The task is to find the pressure that gives Rb2SnCl6 (Fm-3m) a volume per atom of 26.6 Å³. The result may differ from the target by 0.1 Å³. Each run uses SCAN in VASP 6.6.1. We can run calculations at the following settings only: 0, 0.5, 1, 1.5 and 2 GPa.

At 2 GPa, the first run gives 26.1 Å³. The current value is too low. From physics, pressure lowers the volume per atom. The search therefore moves to 1 GPa. This run gives 27.2 Å³. A linear estimate from the last two runs puts the target near 1.55 GPa. The closest setting that can be used is 1.5 GPa. The run there gives 26.6 Å³. That meets the target of 26.6 Å³. No further runs are needed.